We now seek, among 16 films that contain scandium, a crystal with a band gap of 1.141 eV, allowing 0.100 eV. The band gap is obtained with LDA in VASP for one candidate after another. We begin from the mean nearest-neighbour distance of the candidates, available from earlier calculations and listed below.

| candidate | crystal structure | film | mean nearest-neighbour distance (Å) |
|---|---|---|---|
| ScZr2C3(001) | I4/mmm | 13.8 Å | 2.28 |
| Sc2VN3(10-10) | P-3m1 | 5.2 Å | 1.97 |
| Sc2Ni2Sn(100) | P4/mbm | 10.5 Å | 2.54 |
| Li3Sc2(11-20) | – | 8 Å, Sc at the surface | 2.96 |
| ScAlCu2O4(11-20) | P-3m1 | 4.5 Å | 1.82 |
| LuScO3(11-20) | P3m1 | 5.1 Å | 2.00 |
| LuScAlN3(010) | Imm2 | 4.5 Å | 2.08 |
| LuMg6Sc(111) | – | 10 Å, Sc at the surface | 3.06 |
| LaYSc2O6(010) | Cm | 5.1 Å | 2.02 |
| ScZnAlO4(11-20) | R3m | 8.0 Å | 1.88 |
| YSc2N3(10-10) | P-3m1 | 11.2 Å | 2.12 |
| La3Sc(0001) | P6_3/mmc | 8.5 Å | 3.36 |
| ScIn3Te2S2(100) | – | 8 Å, S at the surface | 2.74 |
| Sc2Si2O7(110) | C2/m | 10.1 Å | 1.70 |
| ScInCu2O4(11-20) | P-3m1 | 6.4 Å | 1.85 |
| ScInO3(11-20) | R3c | 8.0 Å | 2.03 |

Among films that contain scandium, a larger mean nearest-neighbour distance has mostly gone together with a smaller band gap in earlier results, and the search makes use of this.

First we calculate ScInCu2O4(11-20), which gives 0.662 eV.

Since the value is too low, the next candidate is Sc2Si2O7(110), with a smaller mean nearest-neighbour distance of 1.70 Å. Its result is 4.255 eV.

The two latest results, taken on a straight line, point to a mean nearest-neighbour distance of roughly 1.83 Å. We choose ScAlCu2O4(11-20), whose mean nearest-neighbour distance of 1.82 Å is the nearest remaining, and obtain 1.447 eV.

After three runs, the search stops here with nothing found. Read together with the rule that guided the choice of candidates, the results place the mean nearest-neighbour distance of the wanted crystal between 1.82 Å and 1.85 Å. No candidate that remains untried has a mean nearest-neighbour distance in that interval, and the nearest value obtained was 1.447 eV, for ScAlCu2O4(11-20).